The question addressed here is which of 14 crystals of three elements reaches a mean nearest-neighbour distance of 2.60 Å, allowing a deviation of 0.04 Å. Candidates were calculated singly with PBE in VASP 6.6.1.

The known mean atomic masses of the candidates are as follows.

| candidate | mean atomic mass (u) |
|---|---|
| PtIrO4 (Cmmm) | 75.2 |
| Fe3Co2Ni7 (Pmmm) | 58.0 |
| Co3Ni2Si10 (I4/mmm) | 38.3 |
| CoNiB2 (P4/mmm) | 34.8 |
| Si2CO6 (C222) | 18.2 |
| YGa3N4 (Pc) | 44.3 |
| ErVO4 (I-4m2) | 47.0 |
| LaScH6 (R-3m) | 23.7 |
| SrNbO3 (Pnma) | 45.7 |
| W2MoS9 (Cmmm) | 62.7 |
| LiZnPt2 (P4/mmm) | 115.6 |
| CdPtSe2 (P-3m1) | 116.4 |
| Mg3ZnO4 (Cmmm) | 25.3 |
| Sc4GaIn (P-6m2) | 60.7 |

In earlier results for crystals of three elements, crystals with a higher mean atomic mass have mostly shown a larger mean nearest-neighbour distance. This observation is used to choose among the candidates. The first candidate is W2MoS9, whose mean nearest-neighbour distance comes out as 2.34 Å. To raise the result, a candidate with a higher mean atomic mass is needed. PtIrO4, at 75.2 u, gives 1.99 Å. The result for PtIrO4 does not follow the expected trend and moves away from the target. The mean atomic mass is therefore only a partial guide, and further candidates are considered. The next candidate is CdPtSe2, selected for its higher mean atomic mass of 116.4 u, since the previous value was too low. Its result is 2.81 Å. Linear estimate from the last two results: a mean atomic mass of about 105.8 u. The closest remaining candidate is LiZnPt2, at 115.6 u. It gives 2.60 Å. The result falls within the tolerance, so this crystal is the one that was looked for, and the search ends after four runs.